**Finding the strain along [1-100] under uniaxial stress at which AlP (wurtzite) reaches a target maximum zone-centre phonon frequency without LO shift**

To find the strain along [1-100] under uniaxial stress that brings the maximum zone-centre phonon frequency without LO shift of AlP (wurtzite) to 420.04 cm⁻¹ (tolerance 0.40 cm⁻¹), we ran a series of PBE calculations in the unnamed plane-wave code. Within this study, runs can be made at 0, +1, +2 and +3 % and at no other setting.

The first run, at +1 %, gives 422.91 cm⁻¹. The value exceeds the target, and with a single run the direction is unknown. At +2 %, a second calculation gives 420.10 cm⁻¹. Since this result is within the tolerance, no further runs were needed. In total, the search took two runs.